The task: among 11 crystals that contain arsenic, find one whose shear modulus is 25.68 GPa, within 1.00 GPa. We run SevenNet-l3i5 in SevenNet for one crystal at a time.

The table below lists the mean nearest-neighbour distance for every candidate, taken from earlier calculations.

| candidate | mean nearest-neighbour distance (Å) |
|---|---|
| B4AsP3 (Amm2) | 1.979 |
| Al2Ga2As3P (Fmm2) | 2.421 |
| Al3SbAs2 (C222) | 2.544 |
| Al3BAs2P2 (Pmm2) | 2.274 |
| Al8Sb3AsP4 (R3m) | 2.455 |
| AlGa3In2Sb3As3 (P1) | 2.592 |
| Ni3PtAs8 (R-3) | 2.406 |
| GaInAsN (I2_12_12_1) | 2.182 |
| Li6BiAsO8 (P2) | 1.985 |
| LaTiAsO6 (P312) | 1.943 |
| In6As5P (P3m1) | 2.653 |

We can lean on earlier results for crystals that contain arsenic. In those, crystals with a larger mean nearest-neighbour distance mostly had a lower shear modulus. The choice follows this trend.

1. First up is B4AsP3, with a shear modulus of 64.81 GPa.
2. That is too high. So next we pick a crystal with a larger mean nearest-neighbour distance: In6As5P, at 2.653 Å. It gives 22.96 GPa.
3. A linear estimate through the last two points gives a mean nearest-neighbour distance of about 2.609 Å. Among the remaining crystals, AlGa3In2Sb3As3 is nearest (2.592 Å). We get 20.82 GPa.
4. For AlGa3In2Sb3As3, the value went the wrong way. The rule of thumb did not hold here. The mean nearest-neighbour distance is only part of the story, so we continue. We are below the target. So we look for a smaller mean nearest-neighbour distance. Al3SbAs2, at 2.544 Å, gives 26.38 GPa.

So the search ends here, after four runs. This is the crystal we wanted.